Strain normal to the plane of MgAg2SnSe4 (I-42m) as a function of biaxial strain in the (110) plane

The goal is the biaxial strain in the (110) plane at which MgAg2SnSe4 (I-42m) has a strain normal to the plane of 1.6 %, to within 0.2 %. Runs use PBEsol in GPAW 26.7.0. Runs are only possible at the settings -1.5, -0.75, +0.75 and +1.5 %.

The search begins at +0.75 %, with a result of −0.8 %.

So far the result is too low. It is known that a crystal that is stretched in a plane usually gets thinner across it, so −0.75 % is the next setting to try. It gives 0.9 %.

The last two runs, joined by a straight line, point to about −1.37 %. The closest setting we can use is −1.5 %, giving 1.7 %.

The result lies within the tolerance, and the search ends after three runs.